We search 10 crystals that contain arsenic for one with a net spin moment per atom of 1.36 μB, within 0.04 μB. Each candidate is calculated separately with PBEsol in GPAW. Before the calculations, the structures were relaxed with PBE.

We already have the density of states near the Fermi level of every candidate from earlier calculations. The table shows them.

| candidate | structure | DOS within 0.2 eV of the Fermi level (states/eV per atom) |
|---|---|---|
| Cr2AsP | Pmn2_1 | 1.06 |
| Fe3Rh3AsP2 | Pm | 0.74 |
| SrCr2As2 | I4/mmm | 0.69 |
| Fe2Cu2SbAs | P4mm | 0.48 |
| Mn2CuAuAs2 | P-4m2 | 0.48 |
| Cr2AsP | P-6m2 | 0.68 |
| MnPtAs | half-Heusler | 0.28 |
| VMnAs2 | P-3m1 | 0.77 |
| YFeAsS | P4/nmm | 0.60 |
| TiInAs2 | P3m1 | 0.76 |

Earlier results for crystals that contain arsenic show that a higher density of states near the Fermi level mostly goes with a smaller net spin moment per atom. This guides the choice. First candidate: TiInAs2, with 0.16 μB. Too low. Next is MnPtAs, whose density of states near the Fermi level is lower, at 0.28 states/eV per atom. The result is 1.34 μB. The result meets the target of 1.36 μB, so this is our crystal.